## Transverse strain of K2SeBr6 (Fm-3m) as a function of strain along [110] under uniaxial stress

Calculations with r2SCAN in VASP 6.6.1 were used to find the strain along [110] under uniaxial stress that brings the transverse strain of K2SeBr6 (Fm-3m) to -0.14 % within 0.03 %. Calculations are available only at -1, -0.5, +0.5 and +1 %.

Starting at -1 %, the calculation gives 0.26 %. It is known that a crystal that is stretched in one direction usually shrinks across it. As the value so far is too high, the next run used +0.5 % and yielded -0.14 %. This value lies within the tolerance of the target, and the search stops here.